**Adjustment of pressure to reach the required Fermi velocity of WMoN2 (P-3m1)**

For WMoN2 (P-3m1), the pressure is varied until the Fermi velocity equals 7.67 ×10⁵ m/s within 0.02 ×10⁵ m/s. Each run is a PBE calculation in CP2K 2026.2. Runs are available only at the following settings: 0, 4, 8 and 16 GPa.

At 0 GPa, the first result is 7.32 ×10⁵ m/s. The extreme setting used first gave a value below the target, so the search continues on one side only, with 4 GPa. The result is 7.41 ×10⁵ m/s. By a linear estimate, the target lies at about 15.6 GPa. Running at the nearest available setting, 16 GPa, gives 7.67 ×10⁵ m/s. This satisfies the tolerance, so no further runs are needed. Total: three runs.